I wanted to find the biaxial strain in the (100) plane at which Zn2Al3GaO8 (Cm) has a density of 4.57 g/cm³ (tolerance 0.01 g/cm³), so I ran SevenNet with SevenNet-0 at several settings. Of all the settings, only 0, +0.8, +1.6 and +2.4 % are open to me for runs.

I began with 0 %, which gave 4.71 g/cm³. The value so far was too high. Since stretching a crystal usually lowers its density, I knew which side to go to, and the next run at +1.6 % gave 4.61 g/cm³.

A linear estimate from the two latest runs gives about +2.24 %. The nearest available setting is +2.4 %, and there the result was 4.57 g/cm³. That falls within the tolerance, so I did not need further runs. It took three runs in all.